Which pressure gives Zr2AlPd3Cl2 (I-4m2) a mean nearest-neighbour distance of 2.573 Å within 0.001 Å? Calculations with PBE+D3(BJ) in the unnamed plane-wave code answer this. The accessible settings are limited to 0, 0.5, 1, 1.5 and 2 GPa.

A first calculation at 0 GPa returns 2.587 Å. The search moves to 1 GPa, because the value is too high and pressure usually brings the atoms closer together. The result there is 2.580 Å. A linear estimate from the last two points gives about 2.00 GPa. The closest setting available, 2 GPa, gives 2.573 Å. This is within the tolerance, so the search ends after three runs.